The aim is to find the pressure at which the lattice parameter a of Sr3Hf2SnO9 (P4/mmm) reaches 4.0942 Å, within 0.0030 Å. Calculations with PET-OMat-S+D3(BJ) in UPET are used to answer this. Calculations are available only at 0, 2.5, 5 and 7.5 GPa, so the question can be answered only for these settings.

The first run, at 0 GPa, gives 4.1134 Å. Given that pressure usually shortens the lattice parameters, and that the present value is too high, the setting 2.5 GPa follows. Its result is 4.0929 Å. That value is acceptable, and the search is complete. Between the runs, interpolation gives about 2.34 GPa as the setting for exactly 4.0942 Å.